The question here is at which strain along [0001] under uniaxial stress the volume per atom of TiTa3Co8 (P3m1) comes within 0.008 Å³ of 11.732 Å³. I answered it with LDA calculations in VASP. I can only run the calculation at the following settings: -1.5, -0.75, 0, +0.75 and +1.5 %.

My first run was at 0 %, and the result is 11.777 Å³. So far the value is too high. Since stretching a crystal usually gives it more volume, I moved to -1.5 %, which gives 11.697 Å³. Drawing a straight line through the last two points puts the target at about -0.84 %. At -0.75 %, the closest available setting, the result is 11.737 Å³. This is within the tolerance, so I ended the search here.